For LaAu2Si2 (I4/mmm), the biaxial strain in the (001) plane was sought at which the mean nearest-neighbour distance equalled 2.6380 Å to within 0.0008 Å. All runs used r2SCAN in VASP. The available runs covered -1.5, -1, -0.5 and 0 %, and nothing in between or beyond.

Run one was done at 0 % and gave 2.6402 Å. The last result was too high. The next setting, -1 %, was chosen on the side indicated by the fact that stretching a crystal usually moves its atoms apart. It gave 2.6323 Å.

A straight line through the last two runs reached the target at about -0.28 %. The nearest available setting was -0.5 %, which gave 2.6362 Å. The search was closed with no setting inside the tolerance. Results for -0.5 % and 0 %, which were neighbours in the available set, lay on either side of 2.6380 Å. -0.5 % gave the closer value, 2.6362 Å. A straight-line fit between them reached the target at approximately -0.28 %.